Which share of I replaced by Cl gives Cs2SnI6 (Fm-3m) a density of 3.77 g/cm³, to within 0.06 g/cm³? We find out by calculating with PBE in VASP 6.6.1. The settings we can actually compute are 0, 33.3, 50, 83.3 and 100 %, and that is the full list.

The first run, at 100 %, gives 3.21 g/cm³. Starting at an end of the range, we get a value that is too low. That leaves one direction to search in. 83.3 % comes next and gives 3.42 g/cm³.

A straight line through the last two runs hits the target at about 55 %. The nearest setting we can use is 50 %, and it gives 3.78 g/cm³. This one lands close enough to 3.77 g/cm³, inside the tolerance, and the search ends.